**Screening crystals that contain magnesium for a target band gap**

The aim of this numerical experiment is to find, among 10 crystals that contain magnesium, one whose band gap is 0.806 eV within 0.100 eV. The band gap is calculated with r2SCAN in VASP, one candidate at a time. Before these calculations, the crystal structures had been relaxed with LDA. For every candidate the mean atomic mass is known in advance, and it is given in the table below.

```
candidate,structure,mean atomic mass (u)
MgZn4HgS6,R3m,56.6
Mg2SO,I-42d,24.2
MgGeN2,Pna2_1,31.2
CaMgSi2O6,C2/c,21.7
Mg8S3O5,C2,23.2
MgAg2,Immm,80.0
Mg2CdO3,P-3m1,34.8
Mg2ZrSnO6,P4/mmm,35.5
Mg6ZnCdSe8,Cmmm,59.7
MgTi2O5,Cmcm,25.0
```

In earlier results for crystals that contain magnesium, those with a higher mean atomic mass have mostly shown a smaller band gap, and the selection of candidates relies on this. The search starts with Mg2ZrSnO6, whose band gap is calculated to be 1.677 eV. Since the result lies above the target, we turn to a crystal with a higher mean atomic mass, namely Mg6ZnCdSe8 at 59.7 u. It gives 0.836 eV. That agrees with the target of 0.806 eV closely enough, so this is the crystal in question, and the search stops.